### Finding the biaxial strain in the (001) plane that gives InPTe2S2 (C2) a chosen density

At what biaxial strain in the (001) plane does the density of InPTe2S2 (C2) come to 4.576 g/cm³, within 0.008 g/cm³? I answered this with PBE+D3(BJ) calculations in GPAW 26.7.0. Only a fixed set of settings was available for the calculations, namely -3, -2, -1 and 0 %, so the answer has to be one of these.

The first run, at 0 %, gives 4.420 g/cm³. It is known that stretching a crystal usually lowers its density. As the result up to this point was too low, this pointed towards -1 %, which gave 4.469 g/cm³. The last two runs, joined by a straight line, point to about -3.2 %. At -3 %, the closest setting to that, the value is 4.578 g/cm³. This is within the tolerance, so the search ended here.